Value of share of Li replaced by Na giving a required density for Li2Se (antifluorite)

At which share of Li replaced by Na does the density of Li2Se (antifluorite) reach 2.87 g/cm³, within 0.01 g/cm³? Calculations with PBEsol in VASP 6.6.1 answer this. No settings other than 0, 12.5, 50, 87.5 and 100 % are available for runs.

First run at 0 %: 2.93 g/cm³.

The result of the first run, made at an end of the range, is too high. Only settings on one side are left, and 12.5 % comes next, giving 2.87 g/cm³.

The result is within the tolerance, and the search stops.